# Selection among crystals that contain arsenic by bulk modulus

Problem: which of 11 crystals that contain arsenic has a bulk modulus of 52.71 GPa within 2.00 GPa? The bulk modulus is calculated one candidate at a time with PW91 in VASP. Values of volume per atom for the candidates, from earlier calculations:

| candidate | structure | volume per atom (Å³) |
|---|---|---|
| GaAs | zinc blende | 23.730 |
| AlGa2As3 | I-4m2 | 23.653 |
| AlGaSbAs | P3m1 | 27.001 |
| Mg2AsH | P4/mmm | 16.459 |
| InAs | zinc blende | 29.594 |
| BAs | zinc blende | 13.988 |
| AlAs | wurtzite | 23.519 |
| AlAs | zinc blende | 23.521 |
| GaAs | wurtzite | 23.691 |
| AlB2As3 | I-4m2 | 16.910 |
| InAs | wurtzite | 29.590 |

Earlier results for crystals that contain arsenic show that those with a larger volume per atom mostly have a lower bulk modulus. This guides the choice of the next candidate.

Mg2AsH is calculated first. Its bulk modulus is 59.50 GPa. The result exceeds the target. The next candidate has a larger volume per atom: AlAs (wurtzite) (23.519 Å³), giving 67.73 GPa. For AlAs (wurtzite) the value departs from the target against the expected trend. Factors other than the volume per atom evidently contribute, and the search proceeds. Since the value lies above the target, AlGaSbAs is chosen for its larger volume per atom of 27.001 Å³. It yields 52.58 GPa. With this result the crystal matches the target of 52.71 GPa within the tolerance, and the search stops.